This section determines the biaxial strain in the (001) plane that gives Ba2ZrSnO6 (P4/mmm) a volume per atom of 14.433 Å³, within 0.020 Å³, from rigid-ion Morse calculations in LAMMPS. The available settings are limited to -0.5, 0, +0.5 and +1 %.

We start at +0.5 % and obtain 14.532 Å³.

So far the result is too high. From physics, stretching a crystal usually gives it more volume. This points to 0 %, and the run gives 14.428 Å³.

The search therefore ends after two runs, since the result falls within the tolerance.

An interpolation between the runs places exactly 14.433 Å³ at about +0.024 %.